Calculations with WC in Quantum ESPRESSO are used to identify the strain along [0001] under uniaxial stress that brings the volume per atom of HfTiB4 (P6/mmm) to 9.16 Å³, within 0.01 Å³. The set of permitted settings comprises 0, +1.2, +2.4 and +3.6 % and nothing beyond these.

The first run, at 0 %, gives 9.08 Å³.

It is known that stretching a crystal usually gives it more volume. As the value at this stage is too low, the search proceeds to +1.2 %, which gives 9.15 Å³.

This agrees with the target within the tolerance, so no further calculation is required.